# The biaxial strain in the (001) plane at which HfTa2Nb2N5 (I4mm) attains a chosen density

We next determine the biaxial strain in the (001) plane that gives HfTa2Nb2N5 (I4mm) a density of 12.18 g/cm³, within 0.03 g/cm³, through a series of PBEsol calculations in VASP 6.6.1. Runs are available at -1.6, -0.8, 0, +0.8 and +1.6 % and at no other settings.

At 0 %, the starting point, the result is 12.35 g/cm³. The value so far is too high. Since stretching a crystal usually lowers its density, the next run moved to +1.6 %, which gave 12.06 g/cm³. From a straight line through the last pair of results, the target should be reached near +0.94 %. The nearest setting available to us is +0.8 %, and it yields 12.20 g/cm³. This meets the target of 12.18 g/cm³ within the tolerance, which concludes the search.